Matching a set density within crystals of three elements

One candidate at a time, calculations with PBE in the unnamed plane-wave code determine the density until one of 13 crystals of three elements gives 5.2 g/cm³ within 0.1 g/cm³. The following table lists the mean atomic mass of each candidate, which is already known.

| candidate | structure | mean atomic mass (u) |
|---|---|---|
| Nb2WSe5 | Cmcm | 95.56 |
| MgCd5Te6 | P3m1 | 112.66 |
| Ga2SnSe4 | I422 | 82.01 |
| SrAgI3 | P4/mmm | 115.24 |
| Mg2Cd3Te5 | R3m | 102.38 |
| InBS3 | R-3c | 44.36 |
| LiAl2O3 | R32 | 18.15 |
| Ga2SiS | P4/mmm | 49.90 |
| Na2LuSi | P6/mmm | 62.26 |
| BaTiO3 | P6/mmm | 46.64 |
| MgTiN | P-6m2 | 28.73 |
| In2Te2S | P4/mmm | 103.38 |
| MgZn4O | P-3m1 | 50.30 |

In earlier results for crystals of three elements, the density is mostly higher when the mean atomic mass is higher. The candidates are chosen with this in mind. The first candidate is MgZn4O. Its density is 3.9 g/cm³. That is too low, so the next candidate has a higher mean atomic mass: Nb2WSe5, with a mean atomic mass of 95.56 u. It gives 6.1 g/cm³. A straight line through the last two results reaches the target at a mean atomic mass near 77.04 u. Nearest among those left is Ga2SnSe4 (82.01 u), with a result of 5.2 g/cm³. With this match, the search concludes after three runs.